The task is to find, among 8 crystals of four elements, one whose formation energy is -1.6856 eV/atom to within 0.0600 eV/atom. Each candidate is calculated in turn with PBEsol in Quantum ESPRESSO. For each candidate, the volume per atom is known from previous calculations. We list these values first.

```
candidate	structure	volume per atom (Å³)
Mg2TiGeO6	C2/m	9.4
ScP2S4Br	P4/mmm	23.0
Hf4Ni4Si3Pb	P-43m	16.6
HfTi3CN3	Pm-3m	10.0
ZnCdHgTe3	Imm2	32.2
ZrTa2CrW2	C2/m	16.9
Pd2TeSe2S	P2_1	22.9
Cd3Hg3Se2S4	Cm	26.2
```

Earlier results for crystals of four elements suggest a trend: a larger volume per atom usually comes with a higher formation energy. The choice of candidates follows this trend.

The search starts at Cd3Hg3Se2S4, and the formation energy we obtain is -0.3852 eV/atom. Since we are above the target, we move to a smaller volume per atom. The candidate is Hf4Ni4Si3Pb (16.6 Å³), and it gives -0.6828 eV/atom. The result is above the target, so the next candidate should have a smaller volume per atom. We take Mg2TiGeO6, whose volume per atom is 9.4 Å³, and get -2.5310 eV/atom. A linear estimate from the last two results points to a volume per atom near 12.7 Å³. The closest remaining candidate is HfTi3CN3 (10.0 Å³), which gives -1.7157 eV/atom. This crystal meets the target of -1.6856 eV/atom within the tolerance, so it is the one we were looking for. The search took four runs.